### Target density for Ta2O5 (Cmmm): a search over the biaxial strain in the (001) plane

At which biaxial strain in the (001) plane does the density of Ta2O5 (Cmmm) come to 7.52 g/cm³, within 0.01 g/cm³? I answered this with calculations using PBEsol in VASP. Only -1, -0.5, 0, +0.5 and +1 % can be used as settings.

Starting at 0 %, I obtain 7.58 g/cm³. The value so far is too high. Since stretching a crystal usually lowers its density, I moved to +1 %, which gave 7.44 g/cm³.

A linear estimate from the last two points gives about +0.43 %, so I chose the nearest available setting, +0.5 %. This yields 7.51 g/cm³. That is close enough to the target of 7.52 g/cm³, and no further runs were needed.

The table below lists all runs described above, in the order in which I carried them out.

```
strain (%)  density (g/cm³)
0                      7.58
1                      7.44
0.5                    7.51
```